Among 10 crystals of four elements, the workflow searches for one with an effective electron mass of 0.350 mₑ within 0.020 mₑ. The effective electron mass is obtained from PBEsol calculations in SIESTA 5.4.2, one candidate at a time.

The table below lists the band gap of each candidate, taken from earlier calculations.

```json
[
  {"candidate": "GaB2PN2 (P3m1)", "band gap (eV)": 0.6},
  {"candidate": "ZnCdGeO4 (Pmma)", "band gap (eV)": 0.6},
  {"candidate": "BaSrHf2O6 (P4/mmm)", "band gap (eV)": 3.6},
  {"candidate": "Mg2ZnCdO4 (Pm)", "band gap (eV)": 1.4},
  {"candidate": "Zn4HgSeS4 (R3m)", "band gap (eV)": 1.0},
  {"candidate": "TaNbV2O10 (Pm)", "band gap (eV)": 1.7},
  {"candidate": "Li2TaNbO6 (R-3)", "band gap (eV)": 2.7},
  {"candidate": "Y2ScInN4 (I-4m2)", "band gap (eV)": 0.7},
  {"candidate": "NaLaZr2O6 (P4/mmm)", "band gap (eV)": 3.0},
  {"candidate": "K2TaVO6 (Amm2)", "band gap (eV)": 1.9}
]
```

The choice of candidates is guided by earlier results for crystals of four elements: there, a larger band gap mostly comes with a larger effective electron mass.

The first calculation is for Zn4HgSeS4. Its effective electron mass comes out as 0.128 mₑ. To bring the value up, the next candidate should have a larger band gap. The choice is TaNbV2O10, at 1.7 eV, which gives 1.432 mₑ. By a straight line through the two latest results, the target lies near a band gap of 1.1 eV. So next is Mg2ZnCdO4, at 1.4 eV: 0.236 mₑ. The search over three runs did not find the crystal it was looking for. Based on the guiding rule and the values obtained, its band gap should lie between 1.4 eV and 1.7 eV. No untried candidate falls in this window. The value closest to the aim was 0.236 mₑ, for Mg2ZnCdO4.